The task is to find the biaxial strain in the (100) plane that gives Ba2HfS4 (I4/mmm) a band gap of 0.89 eV within 0.01 eV. Each run is a PBE calculation in VASP. Only -1.5, -0.75, 0, +0.75 and +1.5 % are available as settings for the runs.

The first run is at −0.75 % and gives 0.84 eV. The value is below the target. With a single point the direction is unknown, so I tried 0 % next, which gives 0.87 eV.

A linear estimate from the last two points puts the target near +0.50 %. The closest setting that can be run is +0.75 %, and it gives 0.89 eV. That meets the target within the tolerance, and the search ends there.